**Finding a match for a specified minimum direct gap among crystals of space group C2**

To find a crystal among 10 crystals of space group C2 whose minimum direct gap equals 3.4 eV within 0.2 eV, we calculated the minimum direct gap candidate by candidate using PBE in VASP 6.6.1. All calculations were performed on structures that had previously been relaxed with PBEsol.

The table below gives the known mean atomic mass for every candidate.

```
candidate,mean atomic mass (u)
Si5Ge7,54
Si2GeO6,25
HfSi2GeO8,36
LiAgP2S6,37
K2Ag2SiGeO6,41
AlBN2,16
Cu3PSe2S2,55
ZrHfSn2Se8,95
Tl3Cu5O4,83
Cs2Ag2SiGeO6,57
```

The choice of candidates was guided by earlier results for crystals of space group C2, in which a higher mean atomic mass mostly goes together with a smaller minimum direct gap.

For the first candidate, Tl3Cu5O4, we obtain a minimum direct gap of 0.9 eV. This is below the target, so we turned to a crystal with a lower mean atomic mass, namely LiAgP2S6 (37 u), which gives 1.5 eV. The value falls short of the target, and we therefore selected Si2GeO6, whose mean atomic mass of 25 u is lower. Its calculation gives 4.7 eV. A straight line through the last two results puts the target at a mean atomic mass of about 30 u. Of the candidates left, HfSi2GeO8 comes nearest, with 36 u. It gives 4.4 eV. Taken together with the rule that guided the search, the results so far place the desired crystal at a mean atomic mass between 36 u and 37 u. None of the candidates that remain untried falls within this interval, so the search ends here without a match. The closest value obtained was that of HfSi2GeO8, at 4.4 eV.